Using HSE06 in VASP, the band gap was calculated for one candidate at a time, to find which of 8 crystals that contain tin reaches 3.203 eV, within 0.100 eV. Structures were relaxed with r2SCAN first, and the properties were then calculated on those fixed structures with a different method.

The mean atomic mass of every candidate is already known and is listed below.

| candidate | structure | mean atomic mass (u) |
|---|---|---|
| Si3Ge3SnC | P3m1 | 54.1 |
| Tl2SnCl6 | Fm-3m | 82.2 |
| BaCaSn2O6 | P4/mmm | 51.1 |
| Sn2Pb4Te4SeS | Cm | 140.6 |
| SrCaSn2O6 | Imm2 | 46.1 |
| TiZn2SnO6 | R3 | 39.3 |
| Cd2SiSnAs4 | Aem2 | 83.9 |
| SnPb5S6 | C2/m | 112.3 |

Earlier results for crystals that contain tin show that those with a higher mean atomic mass mostly have a smaller band gap. This guides the choice of the next candidate.

The search begins with Si3Ge3SnC, which gives 0.000 eV. Below the target, so the search turns to a lower mean atomic mass. For TiZn2SnO6, with a mean atomic mass of 39.3 u, the result is 4.380 eV. The last two results, joined by a straight line, suggest a mean atomic mass of about 43.3 u. The nearest candidate still available is SrCaSn2O6 at 46.1 u. It gives 3.654 eV. Drawing a straight line through the two most recent results gives a mean atomic mass of roughly 50.3 u. Among those left, BaCaSn2O6 (51.1 u) is nearest, and its result is 2.974 eV. The search aimed at 3.203 eV and ends here without a hit. The results so far, together with the rule used to choose candidates, put the mean atomic mass of the wanted crystal between 46.1 u and 51.1 u. No untried candidate lies in that window. Of the crystals computed, BaCaSn2O6 came closest, with 2.974 eV.